Tuning the mean nearest-neighbour distance of NaSn3 (Cu3Au type) by share of Sn replaced by Bi

The task in this entry is to find the share of Sn replaced by Bi at which the mean nearest-neighbour distance of NaSn3 (Cu3Au type) comes to 3.3075 Å, with a tolerance of 0.0050 Å. I use PBEsol in VASP 6.6.1. Calculations can be done at 0, 16.7, 66.7, 83.3 and 100 % and at no other settings.

At 100 % the result is 3.4553 Å. The first run used a setting at one end of the available range, and its result was too high. Only the settings on one side of it are left, so I run 83.3 % next. It gives 3.4175 Å. A straight line through the last two runs reaches the target at about 35 %. The nearest setting available is 16.7 %, which gives 3.3218 Å. On a straight line through the last two runs the target lies at about 7 %, so I go to 0 %, the nearest setting on offer. It gives 3.3091 Å. This result lies close enough to 3.3075 Å, and the search ends after four runs.

The following table collects the runs I have described, kept in the order I ran them.

| share replaced (%) | mean nearest-neighbour distance (Å) |
|---|---|
| 100 | 3.4553 |
| 83.3 | 3.4175 |
| 16.7 | 3.3218 |
| 0 | 3.3091 |